# Screening crystals that contain aluminium by effective electron mass

We calculate the effective electron mass of 9 crystals that contain aluminium with optB88-vdW in SIESTA 5.4.2, one candidate at a time, until one comes within 0.020 mₑ of 0.384 mₑ. From earlier calculations, the minimum direct gap of every candidate is already known:

```
candidate,structure,minimum direct gap (eV)
AlGa2As3,P6_3mc,0.35
AlGa2N3,P6_3mc,2.34
Al2GeSe,I-42d,1.34
NaLiAl2O4,C222_1,4.10
YScAl2O6,P-3m1,4.22
Al5As3P2,R3m,2.20
SrAl2SnO6,R32,0.51
AlIn2AsP2,P3m1,0.44
SrHfAl2O6,R32,3.69
```

In earlier results for crystals that contain aluminium, the effective electron mass was mostly larger where the minimum direct gap was larger. We use that to pick the next candidate.

First up is SrHfAl2O6. The calculation gives an effective electron mass of 0.677 mₑ.

Too high, so we pick a candidate with a smaller minimum direct gap. Al2GeSe has 1.34 eV and gives 0.095 mₑ.

From the last two results, a linear estimate gives a minimum direct gap of about 2.51 eV. AlGa2N3, at 2.34 eV, is the closest remaining candidate, and the calculation gives 0.198 mₑ.

The search ends here without a match. Based on the results so far and the rule that guided the search, the wanted crystal should have a minimum direct gap between 2.34 eV and 3.69 eV, but none of the untried candidates falls in that range. The closest result came from AlGa2N3, at 0.198 mₑ.